Using PET-MAD-S 1.6+D3(BJ) in UPET, calculate the maximum zone-centre phonon frequency without LO shift of 12 crystals that contain selenium one by one until one comes to 298.2 cm⁻¹ within 8.0 cm⁻¹. Volume per atom for each candidate, from earlier calculations:

```
candidate	structure	volume per atom (Å³)
Hg4Te2SeS	Amm2	31.013
Sb2Te2Se	Cm	31.086
Bi4TeSe5	Cm	29.778
Cd7Se2S5	R3m	25.886
Hf3Se2S4	P-3m1	23.285
ZrHf3Se3S5	Pm	23.537
BiSb3Te2Se4	Cm	29.279
BiAsTeSe2	R3m	27.479
In3Se2S	Cm	28.314
Al2Se2BrCl	Pmm2	22.522
InSbTe2Se	R3m	29.742
Zn3Be2SeS4	R3m	17.805
```

Earlier results for crystals that contain selenium show that those with a larger volume per atom mostly have a lower maximum zone-centre phonon frequency without LO shift. Used this to choose the next candidate.

The first crystal calculated is BiAsTeSe2, giving 212.9 cm⁻¹. The value is too low, so the next pick has a smaller volume per atom. Cd7Se2S5, with 25.886 Å³, gives 302.0 cm⁻¹. This is the crystal sought (target 298.2 cm⁻¹). Search stopped after two runs.